Calculations with revPBE in FLEUR are performed on one candidate at a time to find which of 14 crystals of space group R-3m has a minimum direct gap of 2.54 eV, within 0.10 eV. The calculations were carried out on structures that had already been relaxed with PBE. The following table gives the mean atomic mass of every candidate, which is known in advance.

```
candidate,mean atomic mass (u)
B6Sb,26.7
B6P,13.7
NaAlO2,20.5
Al3In2N5,38.1
AlAgO2,41.7
AlAuO2,64.0
AgBiS2,95.2
Pb2SeS,131.4
AlCuO2,30.6
LuTlTe2,158.6
SiGe,50.4
TlSbTe2,145.3
Sc3AlN4,27.2
Pb2TeS,143.5
```

Earlier results indicate that, within crystals of space group R-3m, the minimum direct gap mostly falls as the mean atomic mass rises: those with a higher mean atomic mass have a smaller minimum direct gap. The search was directed on this basis.

The first crystal examined is Sc3AlN4, and its minimum direct gap is 1.56 eV. The value is too low, and B6P, having a lower mean atomic mass of 13.7 u, is therefore examined. It gives 2.53 eV. This crystal is therefore the one that was sought, and the search was concluded after two runs.